We have 11 films with (010) faces that contain cadmium. We want one with a surface energy of 0.283 J/m², give or take 0.010 J/m². Each candidate is calculated in turn with PBEsol in VASP 6.6.1.

The following table lists the mean nearest-neighbour distance of the candidates. All values come from earlier calculations.

\begin{tabular}{lrrr}
\hline
candidate & crystal structure & film & mean nearest-neighbour distance (Å) \\
\hline
BeCd4Te3Se2(010) & Cm & 4.3 Å & 2.4872 \\
Cd2Pb3Se5(010) & C2/m & 9.0 Å & 2.8125 \\
CdPdO3(010) & Cc & 21.3 Å & 1.9610 \\
CdAs(010) & Pbca & 7.8 Å & 2.5539 \\
CdCoF4(010) & Cmmm & 13.9 Å & 2.0582 \\
MgCd2S3(010) & Imm2 & 18.4 Å & 2.4597 \\
NaCd(010) & Pmmn & 13.1 Å & 3.0762 \\
MgCd3Se2S2(010) & Cm & 4.2 Å & 2.4530 \\
Mg3ZnCd2Te6(010) & Cm & 20.4 Å & 2.7135 \\
MgZnCd2S4(010) & Cm & 4.0 Å & 2.3308 \\
ZnCdSeS(010) & Pmc2\_1 & 14.1 Å & 2.4028 \\
\hline
\end{tabular}

We know something from earlier results. In films with (010) faces that contain cadmium, the surface energy is mostly lower when the mean nearest-neighbour distance is larger. The search uses this.

We calculate CdAs(010) first. Its surface energy is 0.528 J/m². The result is too high. Cd2Pb3Se5(010) has a larger mean nearest-neighbour distance, namely 2.8125 Å. It comes out at 0.279 J/m². This crystal is the one sought. The search took two runs.